# Tuning the pressure of Zn (fcc) by volume per atom

The question addressed here is what volume per atom gives Zn (fcc) a pressure of -2.7 GPa, allowing a deviation of 1.0 GPa. It is answered by calculations with LDA in VASP 6.6.1. Runs can be carried out at 11.934, 12.083, 13.513, 13.518, 14.104, 14.563, 14.647, 14.866, 15.189, 15.776 and 16.08 Å³ and at no other settings.

The value obtained at 14.647 Å³, the starting point, is -5.9 GPa. The result up to this point is too low. Given that a smaller volume means a higher pressure, the setting 12.083 Å³ is taken next, and it gives 16.1 GPa. From a linear estimate based on the last two runs, about 14.274 Å³ is expected to give the target. The calculation is therefore run at 14.104 Å³ and returns -3.2 GPa. This result is close enough to the target, within the stated tolerance, and the search ends at this point.

The following table gives all runs described above, in the order in which they were made.

| volume per atom (Å³) | pressure (GPa) |
|---|---|
| 14.647 | -5.9 |
| 12.083 | 16.1 |
| 14.104 | -3.2 |